The pressure that gives Ge2SeS (Pmn2_1) a chosen band gap

The target is a band gap of 2.261 eV for Ge2SeS (Pmn2_1), within 0.020 eV. The setting to vary is pressure. Each run uses PBE0@PBE in GPAW. These calculations used fixed structures. They had been relaxed earlier with rVV10. The settings at which a calculation may be performed are restricted to 0, 1.5, 3 and 4.5 GPa.

The first run is at 1.5 GPa. It gives 2.086 eV.

The value is too low. With one run, the direction is open. A second run at 3 GPa yields 1.924 eV.

The last two runs give a straight line. That line hits the target at roughly -0.1 GPa. So the next run is at 0 GPa. It yields 2.261 eV.

The value is close enough to the target. No further runs are needed.